# Finding the strain along [100] under uniaxial stress that gives Cu2ZnSnSe4 (I-42m) a chosen volume per atom

The strain along [100] under uniaxial stress is varied for Cu2ZnSnSe4 (I-42m). The aim is a volume per atom of 24.07 Å³, with a tolerance of 0.01 Å³. VASP computes each run with PBE. The available settings are -1.6, -0.8, 0, +0.8 and +1.6 %. No others can be used.

The search begins at -0.8 %. This gives 23.94 Å³. The value so far is too low. We know that stretching a crystal usually gives it more volume. The next setting is therefore +0.8 %. It gives 24.03 Å³. A straight line through the last two runs reaches the target at about +1.51 %. The nearest available setting is +1.6 %. It gives 24.07 Å³. The target of 24.07 Å³ is met within the tolerance. The search stops here.